# A target minimum direct gap among crystals that contain tellurium

Target: a minimum direct gap of 1.454 eV, within 0.100 eV, among 15 crystals that contain tellurium. Candidates are computed in turn with r2SCAN in VASP. From earlier calculations, the candidates have the following mean nearest-neighbour distances:

```
candidate,structure,mean nearest-neighbour distance (Å)
Y4P2Te3,P-43m,2.903
Cs2TeI6,Fm-3m,3.235
Pb4Te3Se,P4/mmm,3.180
Mg4TeSeS2,Cm,2.512
LiIn3P2Te2,P-4m2,2.633
CdTe,zinc blende,2.840
Ge4SnTe4Se,R3m,2.816
TeO2,P4_12_12,1.885
La4TeSO4,Cmmm,2.594
HfGeTe4,Cmc2_1,2.736
Zn2TeS,P-4m2,2.446
In4TeSe2S,Cm,2.768
In8Te6SeS,Cmm2,2.907
Zn7Te5SeS,Cm,2.519
AlAgSnTe4,I-4,2.685
```

Earlier results for crystals that contain tellurium show that a larger mean nearest-neighbour distance mostly goes with a smaller minimum direct gap, which guides the choice. The first candidate, Mg4TeSeS2, gives 2.588 eV. To come down, the next choice is Y4P2Te3, whose mean nearest-neighbour distance of 2.903 Å is larger. It gives 0.352 eV. A straight line through the last two results puts the target at a mean nearest-neighbour distance of about 2.710 Å. Of those left, AlAgSnTe4 comes nearest (2.685 Å) and gives 1.188 eV. From the last two results, a straight line points to a mean nearest-neighbour distance near 2.616 Å. LiIn3P2Te2 is nearest among those left, with 2.633 Å, and gives 1.129 eV. LiIn3P2Te2 breaks the rule of thumb and moves away from the target. Since mean nearest-neighbour distance is not all that counts, the search goes on. To go up, the next choice is Zn7Te5SeS, whose mean nearest-neighbour distance of 2.519 Å is smaller. It gives 1.493 eV. This crystal fits the target, so the search stops here.